How pressure controls the mean nearest-neighbour distance of AgI (wurtzite)

The task: find the pressure at which the mean nearest-neighbour distance of AgI (wurtzite) comes to 2.7371 Å, within 0.0050 Å. The runs use r2SCAN in VASP 6.6.1. For this search, the available settings are 0, 1, 2 and 4 GPa. Values in between cannot be calculated.

First try: 1 GPa. This gives 2.8152 Å. Here the result is too high. It is known that pressure usually brings the atoms closer together. Following this, we try 2 GPa. It yields 2.7878 Å.

A straight line through the last two runs reaches the target near 3.9 GPa. The closest available setting is 4 GPa. It gives 2.7387 Å. Close enough. The target of 2.7371 Å is reached, and the search ends after three runs.

Here are the runs, in the order in which they were carried out.

```
pressure (GPa),mean nearest-neighbour distance (Å)
1,2.8152
2,2.7878
4,2.7387
```